The target is a volume per atom of 11.58 Å³ for AlFeCo2 (Heusler), with a tolerance of 0.01 Å³. We vary the biaxial strain in the (001) plane and compute each setting with SevenNet-0 in SevenNet 0.13.0. The setup permits runs at -3, -2, -1 and 0 %. No intermediate or further settings enter the calculation.

We begin with a run at -3 %. It gives 11.41 Å³.
So far the value is too low. We know that stretching a crystal usually gives it more volume. The next run therefore uses -2 % and returns 11.48 Å³.
The last two runs define a line that meets the target at roughly -0.6 %. We take the nearest setting, -1 %, and get 11.54 Å³.
From a linear estimate through the last two points, the target lies at about -0.3 %. At the nearest setting, 0 %, we find 11.60 Å³.
No setting meets the tolerance. The results for -1 % and 0 %, which are neighbours, bracket the target of 11.58 Å³. We report 0 %, with 11.60 Å³, as the closest, and linear interpolation places the target near -0.3 %.